Among 16 crystals of space group Cc, we looked for one with a minimum direct gap of 3.77 eV, within 0.20 eV. The minimum direct gap was calculated with r2SCAN in GPAW, candidate by candidate.

Each candidate had a formation energy from previous calculations. These values are listed below.

| candidate | formation energy (eV/atom) |
|---|---|
| Si5GeP8 | -0.005 |
| AlAgSeS | -0.829 |
| ZrSiN2O | -1.969 |
| SiGeSnO6 | -2.133 |
| TiRuO3 | -2.217 |
| SiGeN2O | -1.196 |
| SiGeO4 | -2.292 |
| InCuSeS | -0.609 |
| AgHgAsS3 | -0.222 |
| GeO2 | -1.696 |
| AlIn2P3 | -0.500 |
| YMg2NbO6 | -3.109 |
| GaIn2Sb3 | -0.232 |
| TiSiN2O | -1.844 |
| SiGeSnS6 | -0.509 |
| YNbCd2O6 | -2.429 |

Among crystals of space group Cc, a higher formation energy had mostly gone with a smaller minimum direct gap in earlier results. We used this to choose.

1. The search began with AgHgAsS3, which gave 1.58 eV.
2. Too low. The next candidate needed a lower formation energy. TiSiN2O had -1.844 eV/atom and gave 2.83 eV.
3. From the last two results, a straight line pointed to a formation energy near -3.064 eV/atom. We took YMg2NbO6, whose formation energy was -3.109 eV/atom. It gave 3.93 eV.

This was the one. It met the target of 3.77 eV, and the search ended after three runs.